# Search among crystals that contain lanthanum for a set effective electron mass

Task: find which of 10 crystals that contain lanthanum has an effective electron mass of 0.544 mₑ, within 0.030 mₑ. The effective electron mass is calculated for one candidate at a time, with WC in SIESTA. The table lists the band gap for each candidate, from earlier calculations.

| candidate | structure | band gap (eV) |
|---|---|---|
| LaTaO4 | Cmmm | 2.23 |
| RbLaSe2 | R-3m | 2.18 |
| Ba2LaAsO6 | Fm-3m | 3.26 |
| LaCuO2 | P6_3/mmc | 2.48 |
| LaLuAl2O6 | Imm2 | 4.31 |
| LaY2ScO6 | P3m1 | 3.54 |
| KLaSe2 | R-3m | 2.17 |
| NaLaGe2O6 | I-42m | 1.03 |
| KLaZr2O6 | Amm2 | 3.01 |
| LaLuO3 | P3m1 | 3.99 |

In earlier results for crystals that contain lanthanum, band gap and effective electron mass mostly rise together. A larger band gap points to a larger effective electron mass. The next candidate is picked on that basis.

The first run is on LaY2ScO6. It gives 1.213 mₑ.

Too high, so we look for a smaller band gap. NaLaGe2O6 has 1.03 eV. It gives 0.348 mₑ.

Too low, so we look for a larger band gap. KLaSe2 has 2.17 eV. It gives 0.585 mₑ.

Summary after three runs: the wanted crystal should have a band gap from 1.03 eV to 2.17 eV. This estimate comes from the results and the search rule. No remaining candidate fits the interval. The best result was 0.585 mₑ, for KLaSe2.